### Searching films with (001) faces for a crystal with a chosen electron affinity

Which of 12 films with (001) faces has an electron affinity of 1.621 eV, within 0.100 eV? To find out, the electron affinity is calculated with HSE06@PBE in GPAW 26.7.0, one candidate at a time. These calculations started from structures already relaxed with PBE.

For every candidate, the band gap is known from previous calculations, as the following table shows.

| candidate | crystal structure | film | band gap (eV) |
|---|---|---|---|
| ZnP2(001) | P2_1/c | 11.2 Å | 0.9 |
| CsGaS2(001) | C2/c | 13.8 Å | 3.7 |
| CaMgS2(001) | – | 10 Å, Ca at the surface | 3.9 |
| KF(001) | rock salt | 10.8 Å | 7.1 |
| ZnS2(001) | Pa-3 | 12.0 Å | 2.5 |
| AgCl(001) | rock salt | 8.4 Å | 2.6 |
| AgBr(001) | rock salt | 14.6 Å | 2.1 |
| SiGeN2O(001) | P2_1 | 9.7 Å | 4.0 |
| KNaTe(001) | Pnma | 14.1 Å | 2.5 |
| BaI2(001) | Pnma | 16.3 Å | 4.6 |
| WPbO4(001) | I4_1/a | 6.1 Å | 4.9 |
| HfO2(001) | rutile | 19.4 Å | 5.3 |

Past results for films with (001) faces suggest that a larger band gap mostly comes with a smaller electron affinity. The search leans on that tendency when picking candidates.

1. The calculation begins with KF(001) and returns 0.683 eV.
2. Since the value is below the target, the search moves to a crystal with a smaller band gap, namely HfO2(001) (5.3 eV), which gives 1.656 eV.

The result sits close enough to the target to settle the matter, and the search ends with this crystal after two runs.